The maximum zone-centre phonon frequency without LO shift of InAlN2 (P3m1) should come to 816 cm⁻¹, within 5 cm⁻¹. Runs with PBEsol in VASP search for the pressure that gives it. Settings are limited to 0, 5, 10, 15 and 20 GPa.

At 0 GPa, the first run gives 707 cm⁻¹. The opening run took the outermost setting and fell short of the target. This leaves a single direction open. Moving to 10 GPa gives 764 cm⁻¹.

A straight line through the two latest runs hits the target at about 19.1 GPa. At 20 GPa, the nearest available setting, the result is 815 cm⁻¹. The target, 816 cm⁻¹, is reached within tolerance, so the search ends here after three runs.